Searching crystals of space group P-43m for a target maximum zone-centre phonon frequency without LO shift

Below, 15 crystals of space group P-43m are examined one at a time until one has a maximum zone-centre phonon frequency without LO shift within 20.0 cm⁻¹ of 330.1 cm⁻¹. Each maximum zone-centre phonon frequency without LO shift is calculated with r2SCAN in the unnamed code.

Earlier calculations give the bulk modulus for every candidate, as shown in the following table.

| candidate | bulk modulus (GPa) |
|---|---|
| Si3Sn5 | 56.9 |
| Si5Ge3 | 87.6 |
| Y3ZnTlP4 | 42.2 |
| Ta4GeC3 | 181.8 |
| AlIn3N4 | 156.1 |
| Ga4PN3 | 153.1 |
| GeSn4C3 | 102.7 |
| Al4Sb3As | 59.7 |
| Na3CuBr4 | 20.2 |
| Ge3C5 | 222.3 |
| Mg3ZnSe4 | 53.0 |
| Al4PN3 | 162.5 |
| In4Sb3P | 47.6 |
| Nb4GeC3 | 166.9 |
| GePb4C3 | 71.3 |

The choice is guided by what earlier results show for crystals of space group P-43m: where the bulk modulus is higher, the maximum zone-centre phonon frequency without LO shift is mostly higher as well. The first candidate is Al4Sb3As, whose maximum zone-centre phonon frequency without LO shift comes out at 357.3 cm⁻¹. Since the result exceeds the target, the next choice is Mg3ZnSe4, whose bulk modulus of 53.0 GPa is lower. It yields 310.0 cm⁻¹. The value lies below the target. The next candidate, Si3Sn5, has a higher bulk modulus of 56.9 GPa and yields 333.1 cm⁻¹. So this is the crystal that was looked for, and no further candidates need to be checked.